### Selecting from films with (010) faces that contain sulfur by their ionisation energy

Which of 10 films with (010) faces that contain sulfur has an ionisation energy of 5.13 eV, within 0.04 eV? We calculate the ionisation energy for one candidate at a time with PBE in VASP. Before starting, we gather the mean nearest-neighbour distances of the candidates from earlier calculations, as shown in the table below.

| candidate | crystal structure | film | mean nearest-neighbour distance (Å) |
|---|---|---|---|
| BiSb3Te4S2(010) | Cm | 6.3 Å | 2.705 |
| AlAgSeS(010) | Cc | 12.5 Å | 2.374 |
| InCuSeS(010) | Cc | 12.2 Å | 2.373 |
| Zn3Be3Se2S4(010) | Cm | 16.8 Å | 2.169 |
| ZnCdHg2S4(010) | Cm | 10.3 Å | 2.434 |
| Zn6Se5S(010) | Cm | 12.1 Å | 2.405 |
| Pb6SeS5(010) | C2/m | 19.2 Å | 2.873 |
| Sb2Te2S(010) | C2/m | 6.2 Å | 2.661 |
| As2Te2S(010) | C2/m | 7.7 Å | 2.465 |
| K2TaAgS4(010) | Fddd | 6.8 Å | 2.536 |

Previous results for films with (010) faces that contain sulfur point to a simple trend, in which those with a larger mean nearest-neighbour distance mostly have a lower ionisation energy. The choice of candidates follows this trend.

AlAgSeS(010) goes first, with an ionisation energy of 5.77 eV. The value is too high. Sb2Te2S(010) has a larger mean nearest-neighbour distance, namely 2.661 Å, so it comes next, giving 4.76 eV. From the last two results, a straight line reaches the target at a mean nearest-neighbour distance of about 2.556 Å. We take K2TaAgS4(010) (2.536 Å), the nearest remaining candidate, and get 4.96 eV. Drawing a straight line through the last two points, we expect the target at a mean nearest-neighbour distance of roughly 2.430 Å. ZnCdHg2S4(010), with 2.434 Å, is nearest among those left. Its result is 5.79 eV. Going by a linear estimate through the last two results, the target lies at a mean nearest-neighbour distance near 2.515 Å. Among the remaining crystals, As2Te2S(010) is closest with 2.465 Å, and it gives 5.11 eV. The value agrees with the target within the tolerance, and the search is complete after five runs.